# Finding the shear strain between [1-100] and [11-20] that gives BN (wurtzite) a chosen minimum direct gap

In this part I wanted to find out at which shear strain between [1-100] and [11-20] the minimum direct gap of BN (wurtzite) reaches 10.93 eV, within 0.04 eV. To answer this I ran calculations with HISS in the unnamed code. I could only run the calculations at 0, +1.12, +2.25 and +3.38 %.

For a starting point I chose +3.38 %. This gave 10.62 eV.

Since I had started at one end of the range and the result was too low, I could only move in one direction. I chose +2.25 % next, and it gave 10.83 eV.

Since the change was in the right direction but too small, I continued to +1.12 % and got 11.01 eV.

My search ended without a suitable setting. The target of 10.93 eV falls between the results of +1.12 % and +2.25 %, and since these are neighbours, there is nothing in between to try. The closest result is 11.01 eV, for +1.12 %. Interpolating linearly, I would expect the target at about +1.6 %.